Screening of crystals of four elements for a target effective hole mass

Among 13 crystals of four elements, one with an effective hole mass of 0.534 mₑ (tolerance 0.070 mₑ) is sought. Each candidate is calculated in turn at the r2SCAN level in VASP 6.6.1.

Values of minimum direct gap for each candidate, from earlier calculations, are listed below.

```
candidate,structure,minimum direct gap (eV)
LuScTa2O8,Cm,4.6
Mg2Cd2Te3S,Pmm2,1.6
Y2TaNbO8,P2,4.3
ScAg2AsS4,P2/m,0.9
HfGeSn2As4,Cm,0.9
CsLiSn4Cl10,I422,3.3
Ca2TaBiO6,Fm-3m,2.3
Hf4TeSe2S5,Cm,0.3
Y2AlGa3N6,Cm,2.2
ZrTi2Pb3O9,Cm,3.0
AlGa2Ag3S6,P31c,1.7
CsCa4AsO3,P-6m2,2.2
NaLi2LaBi2,P-3m1,1.2
```

In earlier results for crystals of four elements, minimum direct gap and effective hole mass mostly increase together. Candidates are chosen accordingly. The first candidate is Y2TaNbO8. Its effective hole mass comes out as 1.822 mₑ. Since the value is above the target, CsLiSn4Cl10 is chosen next for its smaller minimum direct gap of 3.3 eV. It yields 1.537 mₑ. The result exceeds the target. The next candidate has a smaller minimum direct gap: Ca2TaBiO6 (2.3 eV), which gives 0.344 mₑ. Below target. Next is ZrTi2Pb3O9, with a larger minimum direct gap (3.0 eV). Result: 0.576 mₑ. This is the required crystal. The search is complete after four runs.